Share of S replaced by Se required for a given volume per atom in HgS (zinc blende)

The share of S replaced by Se at which HgS (zinc blende) attains a volume per atom of 27.59 Å³, within 0.20 Å³, is sought through calculations with PBEsol in VASP. Results are available solely for 0, 25, 50, 75 and 100 %.

Run one, at 25 %, gives 26.37 Å³. To learn which way raises the value, which is too low, a second run at 0 % follows, with 25.53 Å³. By a straight line through the two latest runs, the target lies at about 61 %, so 50 % is next, giving 27.23 Å³.

Continuing in the same direction to 100 % gives 29.02 Å³. With the target bracketed by 50 % and 100 %, a run at 75 % yields 28.11 Å³. The target of 27.59 Å³ falls between the results of the neighbouring settings 50 % and 75 %, and the search ends without a setting that meets it. Linear interpolation suggests about 60 %. Of the two, 50 % is closer, with 27.23 Å³.